Selecting a crystal by minimum direct gap from crystals that contain nitrogen

Which of 12 crystals that contain nitrogen has a minimum direct gap of 0.49 eV, within 0.10 eV? The minimum direct gap is calculated with r2SCAN in the unnamed plane-wave code, one candidate at a time.

The mean atomic mass of the candidates, known in advance, is listed below.

| candidate | structure | mean atomic mass (u) |
|---|---|---|
| Ge3Sn3N8 | Cc | 49.01 |
| ZrZnN2 | P3m1 | 46.15 |
| Lu2Sc2Ga2InN7 | Imm2 | 56.58 |
| GaIn3N4 | P-43m | 58.78 |
| YSc2N3 | I4/mmm | 36.81 |
| GaIn2N3 | Imm2 | 56.90 |
| Ga3AlN4 | P3m1 | 36.52 |
| NaScZn4N4 | P2/m | 38.55 |
| SiSnN2O | Cc | 38.16 |
| Si3Ge3N8 | Pm | 29.59 |
| AlIn2N3 | Immm | 49.77 |
| Sn3N4 | P6_3/m | 58.88 |

Earlier results for crystals that contain nitrogen show that those with a higher mean atomic mass mostly have a smaller minimum direct gap. This guides the choice among the candidates.

The first candidate is AlIn2N3, with a minimum direct gap of 1.75 eV. The result is too high. A crystal with a higher mean atomic mass follows, Sn3N4 at 58.88 u, and gives 0.54 eV. Its result meets the target of 0.49 eV within the tolerance, and the search among the crystals ends.